## A crystal with a specified band gap from among crystals that contain silicon

We sought which of 10 crystals that contain silicon has a band gap of 2.068 eV, within 0.100 eV, calculating the band gap one candidate at a time with PBEsol+U in Quantum ESPRESSO 7.5.

Earlier calculations provide the mean nearest-neighbour distance for every candidate, as summarized below.

```
candidate        mean nearest-neighbour distance (Å)
Zr3SiO8 (P-43m)                                1.900
TiSiO4 (I-4m2)                                 1.801
HfSiO4 (Cmmm)                                  1.848
SiO2 (I4_1/amd)                                1.763
SiO2 (Fd-3m)                                   1.606
SiO2 (P4_12_12)                                1.620
SiGeO4 (Cmmm)                                  1.809
SnSiO4 (F-43m)                                 1.661
TiSiO4 (F-43m)                                 1.651
SnSiO4 (Cmmm)                                  1.838
```

The choice among the candidates is guided by earlier results for crystals that contain silicon, in which a larger mean nearest-neighbour distance mostly came with a smaller band gap. A first calculation for SiO2 (Fd-3m) gives 5.543 eV. The value lies above the target, and the next candidate, SnSiO4 (Cmmm), has a larger mean nearest-neighbour distance of 1.838 Å. It yields 2.111 eV. This crystal is therefore the one that was looked for, and the search ends after two runs.